Goal: find the thickness of a film with (110) faces at which the band gap of ZnSe (zinc blende) reaches 1.80 eV, within 0.02 eV. Calculated with PBEsol in GPAW. Settings are limited to 6, 10, 13.9 and 17.9 Å. Other values cannot be run.

Initial setting 17.9 Å. Got 1.57 eV. Too low at the first run, which sat at the edge of the settings. So we can only go one way. The next run uses 13.9 Å. Result: 1.65 eV. Closer, still short. Further to 10 Å. Result: 1.79 eV. The result is within the tolerance. The search is finished after three runs.